### Searching among crystals of space group Cm for a wanted effective electron mass

Which of 9 crystals of space group Cm has an effective electron mass of 0.481 mₑ, within 0.020 mₑ? To find out, I calculated the effective electron mass for one candidate at a time. I used PBEsol in VASP. These calculations start from structures that had already been relaxed with PBE.

The next table shows one value per candidate. It is the band gap, taken from earlier calculations.

```
candidate	band gap (eV)
AlGaIn2N4	0.689
Sc3Zn2GaO8	2.549
HfGeN2O	2.280
Cs5AgSe2S	0.844
ZrTa2CdO8	3.154
ZnCdSn2O4	0.986
GaAl3N4	3.285
K4Na2Al2As3P	1.051
MgZn3Cd2O6	0.472
```

The choice of candidate follows earlier results. For crystals of space group Cm, the band gap and the effective electron mass mostly rise together.

1. The search begins with ZnCdSn2O4. Its effective electron mass is 0.303 mₑ.
2. The result falls short of the target. The next crystal needs a larger band gap. K4Na2Al2As3P fits this with 1.051 eV. Its result is 0.155 mₑ.
3. The result for K4Na2Al2As3P is further from the target than before. The rule of thumb predicted the opposite. So the band gap does not explain everything. The search continues from here. Since the value is too low, the search moves to a larger band gap. The next candidate is HfGeN2O, with 2.280 eV. It gives 0.495 mₑ.

This crystal meets the target. No further candidates need to be checked.